**Screening crystals that contain indium for a target minimum direct gap**

Among 10 crystals that contain indium, we seek one with a minimum direct gap of 1.60 eV ± 0.10 eV, computing candidates in turn with G0W0@PBE using VASP. Geometries come from an earlier relaxation with PBEsol.

For guidance, the mean atomic mass of each candidate is listed:

```
candidate  structure  mean atomic mass (u)
Ga4InAs5         I-4                  76.8
LaAlInN3        P3m1                  53.8
InBO3           R-3c                  34.7
InI             Cmcm                 120.9
ScAl2InN4       P2/m                  33.7
GaIn3P4        P-43m                  67.3
In3AsP2         Imm2                  80.2
InBN2            R3m                  38.4
YGa2InN4        P2/m                  49.9
Y2ScInN4        P2/m                  49.2
```

The choice is guided by earlier results for crystals that contain indium: those with a higher mean atomic mass mostly have a smaller minimum direct gap.

The calculation begins with ScAl2InN4 and yields 3.20 eV. The result exceeds the target. Next is GaIn3P4, with a higher mean atomic mass of 67.3 u, which yields 1.38 eV. A straight line through the last two results puts the target at a mean atomic mass of about 63.2 u. Of the remaining candidates, LaAlInN3 (53.8 u) comes nearest and gives 1.05 eV. Contrary to the rule of thumb, LaAlInN3 moved the result away from the target. The mean atomic mass alone does not decide, and the search goes on. Since the value lies below the target, we turn to InBN2, whose mean atomic mass is lower at 38.4 u. It gives 1.65 eV. This crystal is the one sought, and the search ends.